## Screening crystals with the Heusler structure that contain antimony by minimum optical phonon frequency

Goal: a minimum optical phonon frequency of 108.9 cm⁻¹, within 3.0 cm⁻¹, among 12 crystals with the Heusler structure that contain antimony. The minimum optical phonon frequency comes from PET-OMat-S calculations in UPET, one candidate at a time. Each candidate's mean atomic mass is already available and appears in the table below.

| candidate | mean atomic mass (u) |
|---|---|
| MnPt2Sb | 142 |
| MgNi2Sb | 66 |
| FeNi2Sb | 74 |
| Ba2AgSb | 126 |
| Ni2WSb | 106 |
| MnNi2Sb | 74 |
| CoAg2Sb | 99 |
| Ca2HgSb | 101 |
| KLi2Sb | 44 |
| VNi2Sb | 73 |
| MnCu2Sb | 76 |
| MnPd2Sb | 97 |

Among crystals with the Heusler structure that contain antimony, the mean atomic mass and the minimum optical phonon frequency have mostly moved in opposite directions in earlier results: where the mean atomic mass is higher, the minimum optical phonon frequency is usually lower. The search uses this as a guide.

The calculation for MnPt2Sb, the first candidate, gives 48.6 cm⁻¹. Below target. The next choice is MnCu2Sb, with a lower mean atomic mass of 76 u, giving 110.8 cm⁻¹. The search is complete after two runs, since this crystal is the one that was looked for.